## Screening of crystals that contain tin for a target maximum atomic spin moment

Question: which of 11 crystals that contain tin has a maximum atomic spin moment of 0.629 μB, within 0.100 μB? The maximum atomic spin moment is calculated with WC in FLEUR MaX-R8.1, one candidate at a time. Structures: relaxed with PBE prior to the calculations reported here. The candidates and their density of states near the Fermi level, taken from earlier calculations:

```
candidate   structure  DOS within 0.2 eV of the Fermi level (states/eV per atom)
VFe2Sn        Heusler                                                        1.1
La2CuSnO6         R-3                                                        0.5
FeCu2SnS4       I-42m                                                        0.4
LaRu3Sn2       P6/mmm                                                        1.2
MnSnBi           Fmmm                                                        0.6
Cr3Fe3Sn2       P-6m2                                                        0.7
LaFe3Sn2       P6/mmm                                                        1.0
ZnFe6Sn          P2/m                                                        0.7
MnRh2Sn       Heusler                                                        0.5
Ce3Sn      Cu3Au type                                                        3.2
InCoAu2Sn        P3m1                                                        1.0
```

For crystals that contain tin, earlier results indicate that the maximum atomic spin moment is mostly smaller when the density of states near the Fermi level is higher. This is used to select candidates. LaRu3Sn2 is taken first. Result: 0.281 μB. This is too low, so a crystal with a lower density of states near the Fermi level is next: LaFe3Sn2, with a density of states near the Fermi level of 1.0 states/eV per atom. It gives 2.335 μB. A straight line through the previous two results gives a density of states near the Fermi level of about 1.2 states/eV per atom for the target. Next is VFe2Sn (1.1 states/eV per atom), the nearest remaining, with 0.679 μB. This crystal satisfies the tolerance for the target value 0.629 μB, which ends the search after three runs.